This search covered 10 crystals of space group R-3m and sought an elastic constant C11 of 88.7 GPa, within 5.0 GPa. Each candidate was calculated individually with PBE using CP2K.

Prior calculations supplied the mean nearest-neighbour distance for the candidates, which is tabulated as follows.

```json
[
  {"candidate": "ZrCdN2", "mean nearest-neighbour distance (Å)": 2.312},
  {"candidate": "HgAsSe2", "mean nearest-neighbour distance (Å)": 2.828},
  {"candidate": "TlCd3", "mean nearest-neighbour distance (Å)": 3.187},
  {"candidate": "Bi", "mean nearest-neighbour distance (Å)": 3.121},
  {"candidate": "LiAsSe2", "mean nearest-neighbour distance (Å)": 2.745},
  {"candidate": "NaSbS2", "mean nearest-neighbour distance (Å)": 2.834},
  {"candidate": "SrHgTe2", "mean nearest-neighbour distance (Å)": 3.193},
  {"candidate": "LiAg3O2", "mean nearest-neighbour distance (Å)": 1.954},
  {"candidate": "Sb", "mean nearest-neighbour distance (Å)": 2.958},
  {"candidate": "SiGe", "mean nearest-neighbour distance (Å)": 2.394}
]
```

The selection relied on a trend observed earlier for crystals of space group R-3m: where the mean nearest-neighbour distance was larger, the elastic constant C11 was mostly lower.

The calculation for ZrCdN2, the first candidate, yielded 352.8 GPa.

To lower the result, we selected SrHgTe2, whose mean nearest-neighbour distance of 3.193 Å was larger, and obtained 41.3 GPa.

A linear estimate from the last two results indicated a mean nearest-neighbour distance of about 3.059 Å. The nearest remaining candidate, Bi (3.121 Å), yielded 69.3 GPa.

To raise the result, we selected Sb, whose mean nearest-neighbour distance of 2.958 Å was smaller, and obtained 87.3 GPa.

This crystal was therefore identified as the one sought, and the search ended after four runs.